Which of 13 crystals of three elements has a density of 12.3 g/cm³, within 0.2 g/cm³? The density is calculated for one candidate at a time, with AM05 in SIESTA.

The mean atomic mass is already available for each candidate. It is shown in the table.

```
candidate  structure  mean atomic mass (u)
YHfTi2          Pmm2                 90.78
Zn3SnO4         P3m1                 47.36
Ta2ZnSi         Pmmm                113.84
GeSnO4          Cmmm                 42.56
SiGe2Pb         Pmm2                 95.14
Zn2NCl          P3m1                 45.05
TiBO3           R-3c                 21.33
YNbO4           P2/c                 40.97
ZrMoN2        P4/mmm                 53.80
LiGaGe        P6_3mc                 49.76
KCuCl2        P4/mmm                 43.39
AlWO4           Cmmm                 45.80
NbGaO4         I-4m2                 37.77
```

The search was guided by earlier results for crystals of three elements. In these, the density is mostly higher where the mean atomic mass is higher.

The first calculation, for SiGe2Pb, gives 5.9 g/cm³.

This is too low. A crystal with a higher mean atomic mass is next. This is Ta2ZnSi, with a mean atomic mass of 113.84 u. It gives 12.4 g/cm³.

This crystal is the one sought. The search needed two runs in total.